Our goal here: a density of 8.911 g/cm³ for Zn3GaNi3Sb (Amm2), within 0.040 g/cm³, by choosing the right pressure. All runs are done with PBEsol in VASP. The settings we are able to run are 0, 4, 8 and 12 GPa, and no others.

We start at 0 GPa and get 8.671 g/cm³.

We know that pressure raises the density. With the current value too low, that points towards 8 GPa, and the run there gives 9.173 g/cm³.

A straight line through the last two runs reaches the target at about 3.8 GPa. The nearest setting available is 4 GPa, which gives 8.939 g/cm³.

That falls within the tolerance, so the search is finished.